# Locating the strain along [001] under uniaxial stress at which Hf2GeN4 (I-42d) reaches a set transverse strain

Find the strain along [001] under uniaxial stress for which the transverse strain of Hf2GeN4 (I-42d) is 0.27 %, to within 0.06 %. The transverse strain comes from HSE06 calculations in the unnamed plane-wave code. The available settings are -2.4, -1.2, +1.2 and +2.4 %. There are no runs at any other setting.

The first calculation, at +1.2 %, yields -0.28 %. The value so far is too low. Since a crystal that is stretched in one direction usually shrinks across it, the next setting to try is -2.4 %, on the side that this points to. It gives 0.58 %. On a straight line through the last two results, the target sits at about -1.1 %. At -1.2 %, the nearest setting, we get 0.29 %. This lies within the tolerance of the target, and the search is done.

Written out in one place, the runs above in the order they were made:

| strain (%) | transverse strain (%) |
|---|---|
| 1.2 | -0.28 |
| -2.4 | 0.58 |
| -1.2 | 0.29 |